### Finding the strain along [1-100] under uniaxial stress at which AlNi (R-3m) reaches a target Fermi velocity

The Fermi velocity of AlNi (R-3m) is to be brought to 6.456 ×10⁵ m/s, within 0.004 ×10⁵ m/s. The required strain along [1-100] under uniaxial stress is found by runs with PBEsol, done in VASP 6.6.1. The runs are limited to -1.6, -0.8, 0, +0.8 and +1.6 %.

At 0 %, a first value of 6.422 ×10⁵ m/s is obtained. This is too low. From one run, the direction is not known. So a second run is made at -0.8 %. It gives 6.399 ×10⁵ m/s. The last change moved away from the target. So +0.8 % is tried instead. The result is 6.440 ×10⁵ m/s. A straight line through the last two runs reaches the target at about +1.42 %. The nearest available setting is +1.6 %. It gives 6.458 ×10⁵ m/s. With this, the tolerance is met after four runs. No further runs are made.